The mean nearest-neighbour distance of AlN (rock salt) should come to 2.0296 Å (tolerance 0.0020 Å). The strain along [110] under uniaxial stress is varied, and each setting is calculated with MEAM in LAMMPS 22 Jul 2025. Runs can be done only at -3, -2, -1 and 0 %.

First run at 0 %: 2.0456 Å. Current value too high. As stretching a crystal usually moves its atoms apart, -2 % is the setting to try now. It gives 2.0255 Å. With the target bracketed by -2 % and 0 %, -1 % is tried and gives 2.0354 Å. Search ends without a match. -2 % and -1 % are adjacent settings, and 2.0296 Å falls between their results. Neither is within the tolerance. The nearer one is -2 %, with 2.0255 Å. Linear interpolation puts the target at about -1.6 %.